At which biaxial strain in the (110) plane does the volume per atom of Al3NiRu (I4mm) reach 13.403 Å³, within 0.040 Å³? Calculations with PBE in VASP 6.6.1 answer this. Only the settings -2, -1, 0, +1 and +2 % are available for a run, and the search stays within them.

The search begins at -2 %, which gives 13.019 Å³. At this point the value is too low. The next run uses -1 %, because stretching a crystal usually gives it more volume, and it gives 13.197 Å³. From a straight line through the last two points, the target lies at about +0.2 %. The nearest setting, 0 %, gives 13.378 Å³. This lies within the tolerance, so the search stops after three runs.

The table lists each of these runs in turn, from first to last.

\begin{tabular}{lr}
\hline
strain (\%) & volume per atom (Å³) \\
\hline
-2 & 13.019 \\
-1 & 13.197 \\
0 & 13.378 \\
\hline
\end{tabular}